The band gap of AlGa5N6 (P3m1) depends on the biaxial strain in the (0001) plane. We look for the setting that gives 1.89 eV, within 0.02 eV. Each run uses PBEsol in Quantum ESPRESSO. Only a fixed set of settings is available: -2.4, -1.2, 0, +1.2 and +2.4 %.

Run one uses -2.4 % and yields 2.21 eV.

The first run used a setting at one end of the range and gave a value that is too high. Only settings on one side remain. The next run therefore uses -1.2 %, which gives 2.19 eV.

The change helps, but too little. The next run goes further, to 0 %, and yields 2.15 eV.

The last step goes the right way but not far enough. We move on to +1.2 %. It gives 2.07 eV.

We are closer but not there. So we continue to +2.4 % and get 1.90 eV.

This lies within the tolerance of the target, so the search ends.